Here the search runs over 12 crystals of space group Pmmm: the aim is a maximum zone-centre phonon frequency without LO shift of 175.78 cm⁻¹, within 30.00 cm⁻¹, and each candidate is calculated on its own with PBEsol in VASP.

The table that follows sets out the mean nearest-neighbour distance for each candidate, taken from earlier calculations.

```
candidate,mean nearest-neighbour distance (Å)
Co3Ni2Ru,2.415
TiSiO4,1.836
LiAlS2,2.367
Si3SnO8,1.806
CoNiIrMo,2.569
LiGaS2,2.393
ScTaH2,1.923
CoNiIrW,2.572
Ag3Pt,2.802
LiInS2,2.526
Sc2AlInN4,2.153
InCuAu2,2.838
```

Previous results for crystals of space group Pmmm suggest a useful rule: where the mean nearest-neighbour distance is larger, the maximum zone-centre phonon frequency without LO shift is mostly lower. The search makes use of this.

1. First up is LiAlS2: its maximum zone-centre phonon frequency without LO shift comes out at 511.92 cm⁻¹.
2. To bring the value down, the next choice has a larger mean nearest-neighbour distance: CoNiIrW, at 2.572 Å, giving 245.93 cm⁻¹.
3. Since the value is above the target, a crystal with a larger mean nearest-neighbour distance comes next. Ag3Pt, whose mean nearest-neighbour distance is 2.802 Å, yields 186.10 cm⁻¹.

This crystal is the one the search set out to find.